# Screening of crystals of space group R-3m for a prescribed minimum optical phonon frequency

The search covers 8 crystals of space group R-3m, with a target minimum optical phonon frequency of 69.92 cm⁻¹ and a tolerance of 2.00 cm⁻¹. Calculations are made with LDA in GPAW 26.7.0, one candidate at a time. The candidates are listed with their known mean atomic mass.

| candidate | mean atomic mass (u) |
|---|---|
| LiAlTe2 | 72.28 |
| Rb2ICl | 83.32 |
| RbScSe2 | 72.09 |
| SiGe | 50.36 |
| SrZrN2 | 51.71 |
| LiAlS2 | 24.51 |
| LiAlSe2 | 47.97 |
| SnPbTe2 | 145.28 |

Among crystals of space group R-3m, a higher mean atomic mass has mostly been found together with a lower minimum optical phonon frequency in earlier calculations, and the search is guided accordingly. For SiGe, the first candidate, the minimum optical phonon frequency comes out as 74.07 cm⁻¹. This is too high, so a crystal with a higher mean atomic mass is taken next: SrZrN2, with 51.71 u. It gives 104.81 cm⁻¹. Contrary to the rule of thumb, SrZrN2 lies further from the target, which shows that the mean atomic mass alone does not decide. The search goes on. Since the value is too high, LiAlTe2 is calculated next for its higher mean atomic mass of 72.28 u. The result is 67.99 cm⁻¹. With three runs made in total, this crystal is identified as the one sought.